**Tuning the density of AlN (wurtzite) by biaxial strain in the (0001) plane**

Problem: for AlN (wurtzite), which biaxial strain in the (0001) plane brings the density to 3.204 g/cm³ within 0.009 g/cm³? Each trial is a PBEsol calculation in VASP. The search is restricted to -2, -1, 0, +1 and +2 %, since no other settings can be run.

The first run, at +2 %, gives 3.168 g/cm³.

The value is too low. We know that stretching a crystal usually lowers its density, so +1 % is the setting to try, and it yields 3.209 g/cm³.

This lies within the tolerance, so the search ends after two runs.